Target: a density of states near the Fermi level of 0.43 states/eV per atom within 0.01 states/eV per atom, among 12 crystals that contain nitrogen. Each candidate was calculated individually with AM05 using Quantum ESPRESSO. The structures used in these calculations had previously been relaxed with r2SCAN. Known values of the mean atomic mass for the candidates are as follows.

| candidate | structure | mean atomic mass (u) |
|---|---|---|
| NbN | NiAs type | 53 |
| TaNbN2 | Imm2 | 75 |
| Ti2TaNbN4 | Cmmm | 53 |
| NbMo3CN3 | P3m1 | 54 |
| Ta2WMoN4 | P3m1 | 87 |
| Ti2NbVN4 | Cmmm | 37 |
| ZrMo3CN3 | P3m1 | 54 |
| ZrW2N3 | I4/mmm | 83 |
| HfTi2NbN4 | P4/mmm | 53 |
| VMoN2 | P-3m1 | 44 |
| Bi3N5 | Imm2 | 87 |
| ZrTi2NbN4 | P4/mmm | 42 |

Earlier results for crystals that contain nitrogen show that those with a higher mean atomic mass mostly have a lower density of states near the Fermi level. This trend guided the choice of candidates.

The calculation for VMoN2, taken first, yields 0.48 states/eV per atom.

To lower the result, a candidate with a higher mean atomic mass was selected: Ti2TaNbN4, with 53 u. It gives 0.42 states/eV per atom.

With this result within the tolerance, the search is complete. It required two runs.